For Nb3Ga3N8 (Pm), the biaxial strain in the (100) plane is sought that gives a strain normal to the plane of -0.936 %, with a tolerance of 0.200 %. All runs use PET-MAD-S 1.6 in UPET 0.3.1. Calculations can be carried out at the following settings only: -2, -1, +1 and +2 %.

Starting at +2 %, the calculation yields -2.046 %.
The current result is too low. It is known that a crystal that is stretched in a plane usually gets thinner across it, so the search moves to +1 %, where the value is -1.054 %.
This is within the tolerance, and the search ends.